Here is how I found the biaxial strain in the (100) plane at which ZrO2 (P4_2/nmc) has a band gap of 3.787 eV, to within 0.010 eV. All runs were done with RPBE in Quantum ESPRESSO. I should add that the structures used here had already been relaxed with PBE. Bear in mind that the calculations can be set up at -4.5, -3, -1.5 and 0 % and at no other settings.

I started at 0 % and got 4.086 eV. Since the starting run sat at the extreme end of the range and its result was already too high, the search could only move the other way. I tried −3 % next and got 3.909 eV.

Drawing a straight line through the last two results puts the target at roughly −5.1 %. The closest setting I could use was −4.5 %, and there the result was 3.789 eV. Since this lies within the tolerance, the search was complete after three runs.

All of the runs described so far are listed below, from first to last.

```
strain (%)	band gap (eV)
0	4.086
-3	3.909
-4.5	3.789
```